The target is an electronic permittivity of 5.450 for GaN (wurtzite), with an accepted deviation of 0.004. The required strain along [11-20] under uniaxial stress is found from a series of r2SCAN calculations in the unnamed code. Only the settings -1.2, 0, +1.2 and +2.4 % are available for runs.

The initial setting is 0 %, for which the calculation gives 5.423. The result is too low, and one run does not show which way the setting should be changed. A second run is therefore made at +1.2 %, giving 5.450. With this result inside the tolerance, the search is complete after two runs.